The biaxial strain in the (100) plane at which TaWC2 (P4/mmm) attains a mean nearest-neighbour distance of 2.2095 Å, within 0.0008 Å, is sought through calculations with r2SCAN in VASP 6.6.1. Results are available solely for 0, +1.2, +2.4 and +3.6 %.

Initially, at 0 %, the value is 2.2055 Å. With the current value too low, the search moves to +2.4 %, because stretching a crystal usually moves its atoms apart. This setting gives 2.2148 Å. A linear estimate places the target at about +1.0 %. The run at the nearest setting, +1.2 %, yields 2.2094 Å. The result matches the target of 2.2095 Å within the tolerance, so the search ends after three runs.